Which biaxial strain in the (001) plane gives the wanted density for Al4As3P (Cm)

Target: a density of 3.532 g/cm³ for Al4As3P (Cm), within 0.004 g/cm³. The setting to vary is the biaxial strain in the (001) plane. All runs use GFN1-xTB in tblite. The search is limited to -2.25, -1.5, -0.75 and 0 %. Runs cannot be made at any other setting.

At −2.25 %, the first calculation gives 3.594 g/cm³. So far the result is too high. Since stretching a crystal usually lowers its density, the search moves to −1.5 %. That run gives 3.563 g/cm³.

The last two runs suggest, on a straight line, a setting of about −0.75 %. The nearest available one is −0.75 %. At −0.75 %, the value is 3.534 g/cm³. The result meets the target of 3.532 g/cm³ within the tolerance. The search stops after three runs.

The table lists all runs described above. They appear in the order they were made.

| strain (%) | density (g/cm³) |
|---|---|
| −2.25 | 3.594 |
| −1.5 | 3.563 |
| −0.75 | 3.534 |